# Tuning the transverse strain of CrFeB4 (P-6m2) by strain along [1-100] under uniaxial stress

The aim is to find the strain along [1-100] under uniaxial stress at which CrFeB4 (P-6m2) has a transverse strain of −0.522 %, within 0.060 %. Method: PBEsol in VASP. Calculations can be done at -2, -1, +1 and +2 % and at no other setting.

At −1 % the result is 0.287 %. The current value is too high. It is known that a crystal that is stretched in one direction usually shrinks across it. This points to +1 %, and the run there gives −0.282 %. By a straight line through the last two points, the target lies at about +1.8 %. +2 % is the nearest setting and gives −0.560 %. Close enough to the target. Search finished after three runs.

Below are the runs in sequence, as described above.

```
strain (%)	transverse strain (%)
-1	0.287
1	-0.282
2	-0.560
```